For BP (wurtzite), the pressure that gives a c-axis thermal expansion coefficient at 300 K of 1.8 ×10⁻⁶/K, within 0.1 ×10⁻⁶/K, is sought with PBEsol calculations in Quantum ESPRESSO 7.5. Available settings for runs: 0, 4, 8 and 16 GPa, and none in between.

Run one: 0 GPa, with 2.9 ×10⁻⁶/K.

The first run used the extreme setting and gave a value that is too high, so only settings on one side remain. The next is 8 GPa, which gives 2.3 ×10⁻⁶/K.

A straight line through the last two runs reaches the target at about 14.7 GPa. The nearest available setting, 16 GPa, gives 1.8 ×10⁻⁶/K.

That is close enough to 1.8 ×10⁻⁶/K, within tolerance, so no further run is made.